This search aims to find which of 14 crystals that contain sodium reaches a band gap of 4.144 eV, to within 0.200 eV. The calculations use PBEsol in SIESTA, one crystal after another.

Each candidate's formation energy has been calculated before, and those values are collected below.

| candidate | structure | formation energy (eV/atom) |
|---|---|---|
| Na6SeC | P-6m2 | 0.100 |
| NaTaO2 | P6_3/mmc | -2.403 |
| NaIO3 | P2_13 | -1.004 |
| Na2ClF | P4/mmm | -2.247 |
| NaMoO3 | R-3c | -2.155 |
| NaScO2 | R-3m | -3.045 |
| BaNa4S2Br2 | P4/mmm | -1.528 |
| K2NaNb3O9 | P3m1 | -2.662 |
| Ba2NaLiPd2H6 | P-3m1 | -0.565 |
| NaHO | P2_1/m | -1.437 |
| Na6S2ClO8F | Fm-3m | -2.002 |
| BaNa2BrN | P4/mmm | -0.893 |
| NaAg3I4 | P-43m | -0.620 |
| Na4NiPdAs4 | C2/m | -0.361 |

Among crystals that contain sodium, the formation energy and the band gap tend to move in opposite directions in earlier results, so a higher formation energy points to a smaller band gap. This helps decide where to look.

The search starts with NaIO3, which gives 3.065 eV. Being too low, the result points towards a lower formation energy, so BaNa4S2Br2 is tried next. Its formation energy is -1.528 eV/atom, and it yields 2.150 eV. The result for BaNa4S2Br2 moved away from the target, against the rule of thumb, so the formation energy is evidently not all that counts. The search goes on. Being too low, the result points towards a lower formation energy, so K2NaNb3O9 is tried next. Its formation energy is -2.662 eV/atom, and it yields 1.897 eV. Against expectation, K2NaNb3O9 takes the value away from the target. The formation energy alone cannot decide the matter, and the search goes on. Being too low, the result points towards a lower formation energy, so NaScO2 is tried next. Its formation energy is -3.045 eV/atom, and it yields 4.015 eV. That falls inside the tolerance, so this is the crystal the search set out to find.